Finding the strain along [001] under uniaxial stress that gives ZrO2 (I4_1/amd) a chosen volume per atom

For ZrO2 (I4_1/amd), the volume per atom depends on strain along [001] under uniaxial stress. Which value gives 14.12 Å³, within 0.01 Å³? PBEsol calculations in Quantum ESPRESSO decide. The choice of settings is fixed. Calculations can be done at -2.25, -1.5, -0.75 and 0 %, and at no other values.

The first run, at 0 %, gives 14.20 Å³. We know that stretching a crystal usually gives it more volume. The current value is too high. This points to -0.75 % as the next setting. The result is 14.16 Å³. The linear estimate from the last two runs is -1.50 %. Nearest to that is -1.5 %, which gives 14.12 Å³. This is within the tolerance. The search ends.

Below, the same runs are shown as a table, from first to last.

```
strain (%),volume per atom (Å³)
0,14.20
-0.75,14.16
-1.5,14.12
```